Finding the thickness of a film with (010) faces that gives TiO2 (Pnma) a target band gap

Using PBE in GPAW with local orbitals, we looked for the thickness of a film with (010) faces at which the band gap of TiO2 (Pnma) equals 2.802 eV to within 0.030 eV. Runs are only possible at the following settings: 3.8, 5.7, 7.5 and 9.4 Å.

The first run, at 5.7 Å, gives 3.305 eV.

The value is too high, and one run cannot show which direction helps, so we add a run at 7.5 Å, giving 3.124 eV.

That moved in the right direction without reaching the target, so we continue to 9.4 Å and get 2.804 eV.

The result is within the tolerance, which completes the search after three runs.